Adjusting biaxial strain in the (0001) plane to reach a specified density in Si3Ge3N8 (P-6)

For Si3Ge3N8 (P-6), the biaxial strain in the (0001) plane is varied until the density comes to 4.238 g/cm³, within 0.010 g/cm³. The calculations use PET-OMAD-S in UPET 0.3.1. Calculations are limited to -1.2, 0, +1.2 and +2.4 %.

The first run, at 0 %, gives 4.317 g/cm³.

The result so far is too high, and stretching a crystal usually lowers its density. This points to +1.2 %. Result: 4.238 g/cm³.

This is within the tolerance, and the search ends after two runs.